This part of the report searches for the pressure that gives Sr6ZnRu2O12 (C2/m) a lattice parameter a of 16.25 Å, within 0.02 Å, based on calculations with PBE in GPAW. Only the settings 0, 3, 6 and 9 GPa were available for the runs.

A first run was made at 0 GPa and gave 16.65 Å. It is known that pressure usually shortens the lattice parameters. As the current value was too high, this pointed towards 3 GPa, and that run returned 16.50 Å. A straight line through the last two runs reaches the target at about 8.0 GPa, so the next run was made at the nearest available setting, 9 GPa, which gives 16.26 Å. Since this result lies within the tolerance, the search was complete after three runs.